The aim is to find, among 12 crystals of space group I-42m, a crystal with a volume per atom of 25.27 Å³, to within 0.30 Å³. Each candidate is calculated in turn with HISS in the unnamed plane-wave code. Each candidate's mean atomic mass is known in advance. The table gives it.

| candidate | mean atomic mass (u) |
|---|---|
| Zn2AlAgTe4 | 97.0 |
| AlGaIn2Se4 | 80.3 |
| Ba6AlGaO10 | 60.0 |
| AlGaIn2Te4 | 104.6 |
| MgCu2SiSe4 | 61.9 |
| Cu2HgSiSe4 | 84.0 |
| MgAg2SiSe4 | 73.0 |
| Mg2AlAgSe4 | 62.4 |
| Mg2GaAgTe4 | 92.1 |
| Cu2ZnSnSe4 | 78.4 |
| ZnAl2Se4 | 62.2 |
| Zn2AlAuTe4 | 108.1 |

Within crystals of space group I-42m, earlier results link a higher mean atomic mass to a larger volume per atom in most cases. I let this steer the search.

First, Zn2AlAuTe4: 29.05 Å³. The result is above the target. Next is Mg2GaAgTe4, whose mean atomic mass is lower at 92.1 u. It gives 32.02 Å³. For Mg2GaAgTe4, the value went the wrong way, which shows that the mean atomic mass is only part of the picture. Since the value exceeds the target, the next candidate should have a lower mean atomic mass. The calculation for Mg2AlAgSe4, whose mean atomic mass is 62.4 u, gives 25.37 Å³. The result is close enough to 25.27 Å³. I take this crystal as the answer.